### Controlling the maximum zone-centre phonon frequency without LO shift of Al3SbAs2 (Imm2) by strain along [010] under uniaxial stress

For Al3SbAs2 (Imm2), we seek the strain along [010] under uniaxial stress at which the maximum zone-centre phonon frequency without LO shift comes to 344.3 cm⁻¹ within 0.4 cm⁻¹, using PBEsol calculations in VASP 6.6.1. Calculations are available only at -1, 0, +1 and +2 %, so the answer must be chosen from these settings.

In the first run, at −1 %, the value obtained is 353.2 cm⁻¹. The value from the first run, made at a limiting setting, exceeds the target. The search therefore continues on the only side left, where +1 % gives 347.6 cm⁻¹. A linear estimate from the last two results puts the target at about +2.2 %, so the run is made at +2 %, the closest setting available, and gives 344.5 cm⁻¹. This meets the target of 344.3 cm⁻¹ within the tolerance, and no further runs are needed.